I looked for the strain along [110] under uniaxial stress at which the maximum zone-centre phonon frequency without LO shift of CaTiO3 (I4/mcm) hits 824.44 cm⁻¹ (tolerance 0.60 cm⁻¹), using MACE-MPA-0 in MACE 0.3.16. Runs are only available at -1.5, -0.75, 0, +0.75 and +1.5 %.

I started at 0 % and got 816.45 cm⁻¹. That falls short, and the direction isn't clear from one run. At +1.5 % I get 812.76 cm⁻¹.

The step went the wrong way. At -0.75 %, on the other side, I get 819.71 cm⁻¹. A straight line through the last two runs reaches the target at about -2.28 %. The nearest available setting is -1.5 %, which gives 824.10 cm⁻¹. This is within the tolerance, and the search is done.